Among 11 single layers, the aim was to find one with a maximum atomic spin moment of 0.90 μB within 0.10 μB. The maximum atomic spin moment was calculated for one candidate at a time with RPBE in SIESTA.

For each candidate, the mean nearest-neighbour distance was already available from earlier calculations and is listed here.

<table>
<tr><th>candidate</th><th>mean nearest-neighbour distance (Å)</th></tr>
<tr><td>CrCl3</td><td>2.3872</td></tr>
<tr><td>VW2Se2S4</td><td>2.4425</td></tr>
<tr><td>CrI3</td><td>2.7895</td></tr>
<tr><td>CrReO6</td><td>1.7716</td></tr>
<tr><td>HfVO4</td><td>1.9955</td></tr>
<tr><td>CrBr3</td><td>2.5544</td></tr>
<tr><td>HfTiV2O8</td><td>1.9830</td></tr>
<tr><td>TiTaS4</td><td>2.4817</td></tr>
<tr><td>CrRe2MoO12</td><td>1.7898</td></tr>
<tr><td>CoCl2</td><td>2.4780</td></tr>
<tr><td>TiVO4</td><td>1.9675</td></tr>
</table>

Earlier results for single layers showed that those with a larger mean nearest-neighbour distance mostly had a larger maximum atomic spin moment. This guided the choice of candidates.

1. Starting with HfVO4, we obtained 1.02 μB.
2. The value was above the target. A crystal with a smaller mean nearest-neighbour distance, HfTiV2O8 at 1.9830 Å, was calculated next and yielded 1.01 μB.
3. Since the value exceeded the target, the next candidate had a smaller mean nearest-neighbour distance. This was TiVO4 (1.9675 Å), which gave 0.97 μB.

This value agreed with the target of 0.90 μB within the tolerance, and the crystal was taken as the one sought.